PBEsol calculations in VASP locate the pressure that gives Ba2LaTaO6 (Pmm2) a volume per atom of 16.533 Å³, within 0.100 Å³. The setup permits calculations at 0, 2, 4 and 8 GPa and at no other settings.

The first run, at 0 GPa, gives 17.705 Å³. The current result is too high, and pressure lowers the volume per atom. The search therefore tries 2 GPa next and obtains 17.149 Å³. A straight line through the last two runs reaches the target at about 4.2 GPa. The nearest available setting is 4 GPa, which gives 16.594 Å³. The result lies within the tolerance, which ends the search after three runs.